Targeting a given band gap within crystals of space group Cm that contain oxygen

Which of 12 crystals of space group Cm that contain oxygen reaches a band gap of 3.044 eV, to within 0.090 eV? Candidates are calculated in turn with PBEsol in VASP. For each candidate, the formation energy is known from earlier calculations and appears in the following table.

| candidate | formation energy (eV/atom) |
|---|---|
| LaBi3O8 | −1.54 |
| Ba2SrTi3O9 | −3.24 |
| MgZn4O5 | −1.73 |
| CaMg2CdO4 | −2.27 |
| SrHfTaNbO8 | −3.07 |
| TaVP2O10 | −2.41 |
| W3MoO12 | −2.16 |
| ZrSn2Pb3O9 | −1.86 |
| LaYSc3BiO9 | −3.13 |
| Mn3TlAuO8 | −1.28 |
| HfCd2SiO6 | −2.20 |
| HfGeN2O | −1.39 |

For crystals of space group Cm that contain oxygen, earlier results link a higher formation energy with a smaller band gap in most cases, which indicates where to look next.

The search opens with CaMg2CdO4, at 1.779 eV. Since the result falls short of the target, the next choice is LaYSc3BiO9, whose formation energy of −3.13 eV/atom is lower. It yields 3.172 eV. Following a straight line through the two latest results, the target lies at a formation energy near −3.05 eV/atom, so SrHfTaNbO8 (−3.07 eV/atom), the nearest remaining candidate, is tried and gives 3.065 eV. This crystal is the one sought, which ends the search after three runs.